We set out to find which of 16 films with (100) faces has an ionisation energy of 5.927 eV, within 0.100 eV, calculating the ionisation energy with LDA in CP2K 2026.2 for one candidate at a time. We took the crystal structures as relaxed earlier with PBEsol. The table below lists the band gap of the candidates, taken from calculations carried out earlier.

```
candidate,crystal structure,film,band gap (eV)
GaAlN2(100),P-4m2,11.0 Å,2.0
Si2Ge3Sn(100),I-4m2,"6.1 Å, H-capped",1.1
Al2Ga2P3Cl3(100),–,"10 Å, P at the surface",1.2
Al2Ga2InP5(100),I-4m2,3.9 Å,1.7
AlIn2As3(100),Imm2,8.4 Å,1.1
Si2GeC(100),Pmn2_1,8.5 Å,0.3
AlGa3O6(100),–,"12 Å, Al at the surface",2.4
NaN3(100),C2/m,11.8 Å,4.0
Zn2GaPN4(100),I-4,8.9 Å,0.7
CdSO4(100),Pmn2_1,9.8 Å,2.7
SiGe4(100),C2/m,"11.5 Å, H-capped",0.9
KLaTi2O6(100),I-42m,8.2 Å,2.3
Mg4ZnO5(100),C2/m,4.3 Å,0.4
Si3SnH(100),–,"13 Å, H-capped, H at the surface",0.9
Zn5Se2S3(100),C2,17.3 Å,1.2
ZrSe2(100),P2_1/c,12.8 Å,0.3
```

The selection was guided by the trend seen earlier for films with (100) faces, in which a larger band gap mostly comes with a higher ionisation energy. Our starting point was Al2Ga2InP5(100), for which the calculation gave 5.650 eV. Since the value lay below the target, the next candidate was GaAlN2(100), which has a larger band gap of 2.0 eV, and its calculation returned 5.896 eV. This is the crystal that was sought, so the search ended here after two runs.